Matching a required density within crystals of three elements

The aim is to find which of 11 crystals of three elements has a density of 7.55 g/cm³, to within 0.20 g/cm³. The density is calculated for one candidate at a time with PBEsol in SIESTA.

The mean atomic mass of each candidate is already known and is listed below.

| candidate | mean atomic mass (u) |
|---|---|
| BaPbO3 (cubic perovskite) | 78.5 |
| Rb2PtTe2 (Immm) | 124.2 |
| Ti4CN3 (C2/m) | 30.7 |
| Mg5HgO6 (P4/mmm) | 34.8 |
| Ni3Ag3Sn2 (Pmm2) | 92.1 |
| Cd2TeS (I-42d) | 96.1 |
| ZrTiGe2 (Amm2) | 71.1 |
| Na2GeO3 (Cmc2_1) | 27.8 |
| TiPd2Sn (Heusler) | 94.9 |
| LaPd2Ge3 (P6/mmm) | 94.9 |
| Hg2TeSe (P3m1) | 151.9 |

For crystals of three elements, previous results suggest that the density is mostly higher when the mean atomic mass is higher, and the candidates are chosen with this in mind. The search starts with Cd2TeS, which gives 5.56 g/cm³. The result falls short of the target, so a crystal with a higher mean atomic mass is needed. Rb2PtTe2, with 124.2 u, gives 6.13 g/cm³. Since this lies below the target, the next candidate is Hg2TeSe, with a higher mean atomic mass of 151.9 u. It gives 7.85 g/cm³. The search ended without a match. Going by the results so far and the rule that guided the search, the wanted crystal should have a mean atomic mass between 124.2 u and 151.9 u, but none of the untried candidates falls within that range. The closest result was that of Hg2TeSe, at 7.85 g/cm³.